For GaAgTeSe (Cm), the aim is to find the strain along [001] under uniaxial stress at which the mean nearest-neighbour distance becomes 2.627 Å, within 0.001 Å. This was done with r2SCAN, using VASP 6.6.1. Keep in mind that we can run it at -2.4, -1.6, -0.8 and 0 %, and at no other setting.

I started at −1.6 %, which gave 2.630 Å. That is too high, and from one run alone it isn't clear which way to go, so the second run was at −2.4 %. It gave 2.635 Å. A straight line through the last two runs reaches the target at about −1.12 %. The nearest setting available is −0.8 %, which gave 2.627 Å. With 2.627 Å at −0.8 %, the target is met. In all, this took three runs.